Cs2CuBiCl6 (Fm-3m): setting the band gap by pressure

Target: a band gap of 1.91 eV ± 0.01 eV for Cs2CuBiCl6 (Fm-3m), by adjusting the pressure. Calculations: HSE06, the unnamed code. All calculations start from structures relaxed with PBEsol. Only the settings 0, 2, 4 and 8 GPa are available for runs.

A first run at 0 GPa yields 2.13 eV. 2 GPa is tried next and gives 2.10 eV. It was the only direction left, because the first run used an extreme setting and its value was too high. The direction was right, the step too short. At 4 GPa, further on, the result is 2.08 eV. The last step went the right way but not far enough, so the next run is at 8 GPa. It gives 1.91 eV. With this result inside the tolerance, the search is complete.